## A search by mean nearest-neighbour distance among crystals that contain magnesium

Among 15 crystals that contain magnesium, we look for one that reaches a mean nearest-neighbour distance of 2.615 Å, within 0.030 Å, calculating each candidate with PET-OMat-S in UPET. For every candidate, we already know the mean atomic mass, listed here:

\begin{tabular}{lr}
\hline
candidate & mean atomic mass (u) \\
\hline
Li2MgPb (Heusler) & 61.35 \\
Mg2ScVO6 (Cc) & 24.05 \\
Mg2Cu2SnSb (P-4m2) & 69.36 \\
Mg2TiB6 (Cmmm) & 17.93 \\
MgPd (CsCl type) & 65.36 \\
Mg2Hg2Te3S (Pmm2) & 108.08 \\
Mg3Zn3As4 (P-42m) & 56.87 \\
MgCd3Te4 (Pm) & 108.99 \\
LaMg2Pd9 (R-3m) & 95.44 \\
CaMg2AsP (P3m1) & 38.92 \\
MgCuPI (P4/mmm) & 61.43 \\
Mg2TeSe (I-42d) & 63.80 \\
Mg3Zn2CdS6 (P3m1) & 42.37 \\
MgCdTeSe (P3m1) & 85.82 \\
MgZnO2 (R3m) & 30.42 \\
\hline
\end{tabular}

Among crystals that contain magnesium, a higher mean atomic mass mostly goes with a larger mean nearest-neighbour distance, as earlier results show. The search uses this to choose its candidates. Starting with Mg2TiB6, we find a mean nearest-neighbour distance of 1.983 Å. Since the value is too low, we choose Mg2Cu2SnSb, with a higher mean atomic mass of 69.36 u. The calculation gives 2.694 Å. A linear estimate from the last two results points to a mean atomic mass near 63.65 u. The closest remaining candidate is Mg2TeSe (63.80 u), which yields 2.661 Å. From a straight line through the last two results, the target corresponds to a mean atomic mass of about 56.05 u. Of the crystals left, Mg3Zn3As4 (56.87 u) fits best and returns 2.614 Å. So the search ends here, with the crystal it looks for.